Looking through crystals that contain gallium for the right elastic constant C12

This search goes through 12 crystals that contain gallium looking for an elastic constant C12 of 100 GPa, within 4 GPa. We run SevenNet-0 in SevenNet on one candidate at a time. From previous calculations we know the formation energy for every candidate. Here they are:

| candidate | structure | formation energy (eV/atom) |
|---|---|---|
| GaBP2 | P-4m2 | -0.2561 |
| AlGaIn2O6 | P-6m2 | -2.0277 |
| Sc3GaInN5 | R3m | -1.1146 |
| GaFeCo2 | Heusler | -0.2470 |
| GaInS3 | P6_3/mmc | -0.4927 |
| LiGa2Pt | Heusler | -0.6210 |
| LaLuGa2O6 | P4/mmm | -2.5098 |
| GaInSe3 | R3c | -0.4137 |
| Ga2Cd3O6 | R3m | -1.3064 |
| Gd2GaAu2P | P-6m2 | -0.9039 |
| Ga2CuPSe2 | I-4m2 | -0.4693 |
| GaIn3Sb2As2 | P3m1 | -0.1561 |

Among crystals that contain gallium, a higher formation energy has mostly gone with a lower elastic constant C12 in earlier results, so that is our guide here. The first candidate is GaInSe3, and it gives 78 GPa. Too low. Going to a lower formation energy, we tried Gd2GaAu2P (-0.9039 eV/atom) and got 134 GPa. The straight line through the last two results reaches the target at a formation energy of about -0.6063 eV/atom, so LiGa2Pt, with -0.6210 eV/atom, is next. It comes out at 100 GPa. So this is the crystal we were looking for, and the search ends after three runs.